Dependence of the density of states near the Fermi level of TaWN2 (P-6m2) on thickness of a film with (11-20) faces

Target: density of states near the Fermi level of TaWN2 (P-6m2) equal to 0.444 states/eV per atom ± 0.030 states/eV per atom, varying the thickness of a film with (11-20) faces. Method: PBE, run in VASP. Calculations are available only at the following settings: 4.4, 5.8, 7.3 and 8.7 Å.

Starting at 8.7 Å, the result is 0.359 states/eV per atom. With 5.8 Å, the next run gives 0.555 states/eV per atom. This setting was chosen because the first run, made at the outermost available setting, gave a value below the target, which leaves settings on one side only. The target lies between the results at 5.8 Å and 8.7 Å, so the next run is at 7.3 Å, between the two. It gives 0.451 states/eV per atom. The value at 7.3 Å, 0.451 states/eV per atom, satisfies the target of 0.444 states/eV per atom.